# Minimum direct gap of CsCl (CsCl type) as a function of biaxial strain in the (110) plane

The task is to determine the biaxial strain in the (110) plane that brings the minimum direct gap of CsCl (CsCl type) to 4.93 eV, allowing a deviation of 0.01 eV. Each run is a PBE calculation in Quantum ESPRESSO 7.5. Consider only -0.75, 0, +0.75 and +1.5 %, since runs at any other setting are not possible here.

The run at +0.75 % returns 4.98 eV. The result exceeds the target. With only one run the direction is unknown, so we calculate at +1.5 % as well and obtain 4.93 eV. This meets the target of 4.93 eV within the tolerance. The search ends after two runs.